We search 10 crystals of space group R-3m for a minimum direct gap of 3.4 eV, within 0.1 eV, with one HSE06@PBE calculation in GPAW per candidate. Prior to these calculations, the structures were relaxed with r2SCAN.

The mean atomic mass of each candidate is already known:

<table>
<tr><th>candidate</th><th>mean atomic mass (u)</th></tr>
<tr><td>ZrGe5N8</td><td>40.5</td></tr>
<tr><td>SiGe5N8</td><td>35.9</td></tr>
<tr><td>Ca2NCl</td><td>32.4</td></tr>
<tr><td>KPt2S3</td><td>87.6</td></tr>
<tr><td>GaIn3Cd2O8</td><td>54.8</td></tr>
<tr><td>KInS2</td><td>54.5</td></tr>
<tr><td>Sr2NCl</td><td>56.2</td></tr>
<tr><td>GeSnTe2</td><td>111.6</td></tr>
<tr><td>Ba2NCl</td><td>81.0</td></tr>
<tr><td>K2MgC2O6</td><td>20.2</td></tr>
</table>

Earlier results for crystals of space group R-3m show that those with a higher mean atomic mass mostly have a smaller minimum direct gap, which guides the choice.

1. For the first candidate, KInS2, the minimum direct gap is 3.0 eV.
2. Being too low, the result calls for a lower mean atomic mass. ZrGe5N8, with 40.5 u, gives 2.0 eV.
3. The result for ZrGe5N8 runs against the rule of thumb and lies further from the target, so more than the mean atomic mass matters. We continue. A lower mean atomic mass should raise the result, so K2MgC2O6 (20.2 u) is calculated next, giving 6.2 eV.
4. The straight line through the last two results reaches the target near a mean atomic mass of 33.7 u. The nearest candidate left is Ca2NCl (32.4 u), with 3.7 eV.
5. A linear estimate from the last two results places the target at a mean atomic mass of about 33.9 u. The closest remaining candidate is SiGe5N8, at 35.9 u, which gives 3.4 eV.

This result is within tolerance of the target, so this is the crystal sought.